## Searching among crystals that contain tantalum for a prescribed formation energy

The question is which of 13 crystals that contain tantalum has a formation energy of −0.690 eV/atom, to within 0.100 eV/atom. The formation energy is calculated for one candidate at a time with VASP 6.6.1 at the PBEsol level.

The table below lists the mean nearest-neighbour distance of each candidate, taken from calculations carried out previously.

| candidate | mean nearest-neighbour distance (Å) |
|---|---|
| Ca4TaFeO8 (Cmmm) | 1.998 |
| TaNb2VO10 (P-4) | 1.783 |
| TaAlMoC (P-6m2) | 2.293 |
| Ta4Nb4SiCN4 (C222) | 2.138 |
| HfTaB4 (Immm) | 2.012 |
| Ta2InMo (Heusler) | 2.840 |
| ZrTaCN (P3m1) | 2.256 |
| BaCaScTaO6 (F-43m) | 2.166 |
| TaSb2 (I4/mcm) | 2.886 |
| Ta3Si4Ge2C5 (Cm) | 1.974 |
| TaWC2 (Pmm2) | 2.205 |
| Ta2NbCN2 (Pm) | 2.084 |
| Zr3Ta5Si8 (Pm) | 2.524 |

Which candidate to try is decided with reference to crystals that contain tantalum, for which earlier work shows that a larger mean nearest-neighbour distance is mostly accompanied by a higher formation energy.

For TaSb2, the first crystal calculated, the formation energy is −0.115 eV/atom. To lower the result, a candidate with a smaller mean nearest-neighbour distance is needed, and Ta2InMo (2.840 Å) is calculated next, giving 0.245 eV/atom. That Ta2InMo moves the result away from the target indicates that the mean nearest-neighbour distance is only a partial guide. The search is continued. The next candidate, TaAlMoC, has a smaller mean nearest-neighbour distance, namely 2.293 Å, since the last result was too high. Its value is −0.390 eV/atom. Joining the last two results by a straight line suggests a mean nearest-neighbour distance near 2.035 Å. Among those left, HfTaB4 (2.012 Å) is the nearest and gives −0.912 eV/atom. The two most recent results, taken as lying on a straight line, indicate a mean nearest-neighbour distance of approximately 2.132 Å. Ta4Nb4SiCN4, with 2.138 Å, is closest to this and yields −0.699 eV/atom. As the value lies within the tolerance of the target, this crystal is the one sought, found after five runs.